We now ask at which share of N replaced by O the lattice parameter c of Sc3GaN4 (Pmmm) reaches 6.230 Å, to within 0.001 Å, and we answer this with calculations using PET-MAD-S 1.6 in UPET 0.3.1. The only settings at which we can run the calculation are 0, 6.25, 12.5 and 25 %.

Starting at 25 %, we obtain 6.244 Å. A value that is too high at an end of the range tells us which way to go, since settings exist on one side only. The next step is 12.5 %, and this run gives 6.230 Å. That falls within the tolerance, so no further runs are needed, and the search is complete after two runs.